We want to find the strain along [010] under uniaxial stress at which YAlGaN3 (P2_1) has a minimum direct gap of 4.066 eV, give or take 0.020 eV. To find it, we run HSE06@PBE in GPAW 26.7.0. Just so it's clear, the relaxation of the structures was done earlier, with PBE. The set of possible runs is limited to 0, +0.8, +1.6 and +2.4 %.

At 0 %, the first calculation comes out at 3.861 eV. So the opening run was at the edge of the range, and it gave too low a value. There is no room to go further out, which means every remaining candidate is on one side. We take +1.6 % next and get 4.067 eV. This is close enough to the target of 4.066 eV, and we can stop. If we interpolate between the runs, exactly 4.066 eV would come at about +1.592 %.